The question is at which uniaxial strain along z the volume per atom of PbO2 (rutile) reaches 15.01 Å³, within 0.02 Å³. This is answered by calculations with PBE in the unnamed plane-wave code. Calculations can be carried out at 0, +0.6, +1.2, +1.8, +2.4 and +3 % only.

Starting at 0 %, the result is 14.82 Å³.

The value so far is too low. Since stretching a crystal usually gives it more volume, the next run uses +1.2 %, which gives 15.00 Å³. With this, the tolerance is satisfied and the search was stopped.